It is to be determined at which pressure the density of AlNi2Ag (F-43m) is 8.545 g/cm³, with a tolerance of 0.030 g/cm³. PBEsol calculations in VASP are used for this. Calculations can be carried out only at the following settings: 0, 3, 6 and 12 GPa.

A first run was made at 0 GPa, giving 8.268 g/cm³. With the value so far being too low, the search is moved towards 3 GPa, because pressure raises the density. This run gives 8.412 g/cm³. A straight line through the last two runs reaches the target at about 5.8 GPa. The nearest available setting, 6 GPa, was run next and gave 8.547 g/cm³. The result lies within the tolerance of the target, and no further runs are made. In total, three runs were required.